Using HSE06 in VASP 6.6.1, the electron affinity of 15 films with (001) faces is calculated one candidate at a time until one lies within 0.100 eV of 1.365 eV. The geometries were taken from an earlier relaxation with PBEsol.

The table below lists the band gap of each candidate from earlier calculations.

| candidate | crystal structure | film | band gap (eV) |
|---|---|---|---|
| TiO2(001) | Pbcn | 9.8 Å | 4.028 |
| La2O3(001) | P-3m1 | 12.1 Å | 5.336 |
| GeSnO4(001) | P2_1/c | 4.9 Å | 2.434 |
| PbTe(001) | rock salt | 9.7 Å | 1.194 |
| Si(001) | diamond | 6.8 Å, H-capped | 2.410 |
| NbInO4(001) | P2/c | 7.7 Å | 4.187 |
| Os3Se4S2(001) | – | 9 Å, S at the surface | 0.848 |
| KCl(001) | rock salt | 12.5 Å | 6.236 |
| SiO2(001) | P4_32_12 | 7.0 Å | 5.231 |
| ZrTiO4(001) | P2/c | 10.2 Å | 3.881 |
| MgO(001) | rock salt | 8.4 Å | 4.948 |
| InS(001) | Pnnm | 7.9 Å | 2.034 |
| CdS(001) | rock salt | 8.1 Å | 0.866 |
| CaBr2(001) | Pnnm | 6.5 Å | 5.214 |
| TiGeO4(001) | P2_1/c | 9.8 Å | 3.743 |

For films with (001) faces, earlier results indicate that the electron affinity is mostly smaller where the band gap is larger. The choice of candidates follows this. We start with CdS(001), which gives 4.688 eV. This lies above the target. With its larger band gap of 4.948 eV, MgO(001) is calculated next and gives 1.408 eV. This result lies within the tolerance, so this crystal is the one looked for.